## Finding the biaxial strain in the (001) plane that gives CdNi3N (Pm-3m) a target volume per atom

We determine the biaxial strain in the (001) plane at which CdNi3N (Pm-3m) has a volume per atom of 11.86 Å³. The tolerance is 0.02 Å³. Calculations use PBE as implemented in SIESTA 5.4.2. Calculations are available only at 0, +1, +2 and +3 %.

The first run, at 0 %, gives 11.59 Å³.

The result to date is too low. The next step follows from the fact that stretching a crystal usually gives it more volume. Setting +2 % gives 11.85 Å³.

It matches 11.86 Å³ within the tolerance. The search ends after two runs.